Matching a required minimum direct gap across crystals of three elements

Using PBE+D3(BJ) in SIESTA 5.4.2, we calculated the minimum direct gap for one candidate at a time in order to find which of 10 crystals of three elements reaches 2.46 eV within 0.10 eV.

The candidates and their known mean atomic masses are listed in the table below.

```
candidate         mean atomic mass (u)
LaAlO3 (R-3c)                     42.8
GaIn3Se4 (P3m1)                   91.3
MgSiN2 (Pna2_1)                   20.1
LiAgSe (P4/nmm)                   64.6
MgZn3Se4 (Pmm2)                   67.0
Ga3InO6 (R3)                      42.0
Cd2PI (R3m)                       95.7
CaCd2Sb2 (P-3m1)                 101.7
CdZnS2 (P-4m2)                    60.5
Al2SeS (P3m1)                     41.2
```

In previous work on crystals of three elements, crystals with a higher mean atomic mass were found for the most part to have a smaller minimum direct gap. This observation informed the order in which candidates were examined. CaCd2Sb2 was calculated first, with a minimum direct gap of 0.37 eV. With the result below the target, the search moved to LiAgSe, whose mean atomic mass is lower at 64.6 u, and obtained 1.01 eV. The result lies below the target. The next candidate, Ga3InO6, has a lower mean atomic mass (42.0 u) and gave 1.94 eV. Joining the last two results by a straight line gives a mean atomic mass of approximately 29.4 u for the target. The candidate nearest to this, MgSiN2 (20.1 u), returned 4.62 eV. A straight line through the last two results places the target at a mean atomic mass of about 37.8 u. Of the remaining candidates, Al2SeS (41.2 u) comes closest, and it gave 2.41 eV. As the value lies within the tolerance, this is the crystal sought, found after five runs.